This entry searches 11 crystals that contain sulfur for one with an elastic constant C11 of 239.9 GPa, allowing 1.0 GPa. I calculate candidates in turn with PET-OMAD-S, using UPET.

Earlier calculations provide the volume per atom for all candidates, listed here.

```
candidate            volume per atom (Å³)
CdHgS2 (P-4m2)                       25.0
NaLaS2 (R-3m)                        25.0
GaInS3 (P6_3/mmc)                    20.9
MgZn2S3 (P3m1)                       20.3
ZnBe2Cd3Se5S (P3m1)                  22.7
TiS (WC type)                        14.3
BePbSeS (P3m1)                       23.9
HgPb2TeS2 (P3m1)                     30.1
Cd7Se2S5 (I-4m2)                     25.7
Zr3TeSe3S2 (R3)                      25.0
ZnAg2SnS4 (I-42m)                    22.3
```

Among crystals that contain sulfur, the volume per atom and the elastic constant C11 have mostly moved in opposite directions in earlier results: where the volume per atom is larger, the elastic constant C11 is usually lower. The search uses this as a guide.

The first candidate is ZnBe2Cd3Se5S, and its elastic constant C11 comes out as 83.1 GPa.

Below target. The next choice is TiS, with a smaller volume per atom of 14.3 Å³, giving 240.3 GPa.

This is the crystal that was looked for, so the search ends here.